Goal: find a crystal among 8 crystals of two elements with a transverse speed of sound of 2.63 km/s ± 0.08 km/s. Each candidate gets its own MACE-MPA-0 run in MACE 0.3.16. For each candidate, the mean nearest-neighbour distance from earlier calculations is as follows.

```
candidate          mean nearest-neighbour distance (Å)
LiAl7 (P-6m2)                                    2.839
ZrPt8 (I4/mmm)                                   2.817
Co3Pd (R-3m)                                     2.495
HfZn3 (I4/mmm)                                   2.780
Si2C (I-4m2)                                     1.987
YZr3 (Cu3Au type)                                3.284
Mn2Si5 (P4/mmm)                                  2.363
NiPd (NiAs type)                                 2.632
```

The choice leans on earlier results for crystals of two elements, where a larger mean nearest-neighbour distance has mostly meant a lower transverse speed of sound.

The first run is for Si2C: 4.99 km/s. That's too high, so next is a crystal with a larger mean nearest-neighbour distance: LiAl7, at 2.839 Å. It gives 2.58 km/s. This crystal fits the target of 2.63 km/s. The search ends here.